This section locates the strain along [0001] under uniaxial stress at which the calculated mean nearest-neighbour distance of SiC (P6_3mc) equals 1.901 Å, within 0.001 Å. All runs use PET-OMat-S in UPET 0.3.1. Calculations are available only at -1.5, 0, +1.5 and +3 %.

At +1.5 %, the initial calculation yields 1.898 Å.

The value obtained so far is too low. It is known that stretching a crystal usually moves its atoms apart, so the search moves to +3 % and obtains 1.901 Å. This lies within the tolerance, and the search ends after two runs.